Question: at which biaxial strain in the (0001) plane does the band gap of Ga3InO6 (R3) reach 2.372 eV, within 0.010 eV? Calculations with PBE in GPAW answer it. The geometries come from an earlier relaxation with PBEsol. The set of possible settings is fixed. It consists of -2.4, -1.6, -0.8 and 0 %.

The search begins at 0 %, with a result of 2.184 eV.

A value that is too low at an end setting leaves one direction open. The search takes that direction. -1.6 % gives 2.369 eV. The target was 2.372 eV. This result is within the tolerance, so the search ends.